Among 12 films that contain molybdenum, one with a net spin moment per atom of 0.48 μB (tolerance 0.02 μB) is sought. Candidates are calculated one by one using PBEsol in VASP. For each candidate, the density of states near the Fermi level from earlier calculations is as follows.

```
candidate            crystal structure                     film  DOS within 0.2 eV of the Fermi level (states/eV per atom)
Nb3MoN4(10-10)                       –  10 Å, Mo at the surface                                                        0.4
Ti3V10Mo2C10(11-20)                  –   7 Å, Mo at the surface                                                        0.7
Ta2CoMo(110)                   Heusler                    8.8 Å                                                        0.9
CrMo2Sn6(0001)                       –   7 Å, Mo at the surface                                                        0.8
FeOsMoB4(001)                        –  12 Å, Os at the surface                                                        0.5
Fe3Ni2Mo3(111)                       –   8 Å, Mo at the surface                                                        1.1
GaMo4S8(001)                     F-43m                   14.5 Å                                                        0.5
NiMoSi(110)               half-Heusler                    9.8 Å                                                        1.2
FeMo(010)                         Cmme                    6.3 Å                                                        1.0
Co2NiMo2(110)                   I4/mmm                    5.5 Å                                                        1.4
CrW2MoN4(010)                       Cm                    7.1 Å                                                        0.6
BaMoS3(10-10)                 P6_3/mmc                    5.8 Å                                                        0.5
```

For films that contain molybdenum, earlier results link a higher density of states near the Fermi level to a mostly larger net spin moment per atom. The next candidate is chosen on that basis.

First candidate: Ti3V10Mo2C10(11-20). Calculated net spin moment per atom: 0.09 μB.

Below target. The next candidate, Fe3Ni2Mo3(111), has a higher density of states near the Fermi level of 1.1 states/eV per atom and returns 0.52 μB.

This is too high, so a crystal with a lower density of states near the Fermi level is next: FeMo(010), with 1.0 states/eV per atom. It gives 1.03 μB.

Against the rule of thumb, the result for FeMo(010) increased the distance to the target. Density of states near the Fermi level does not account for everything, so further candidates are calculated. Since the result is above target, CrMo2Sn6(0001) is chosen for its lower density of states near the Fermi level of 0.8 states/eV per atom. It gives 0.48 μB.

The value agrees with 0.48 μB within tolerance, which identifies this crystal as the one being searched for.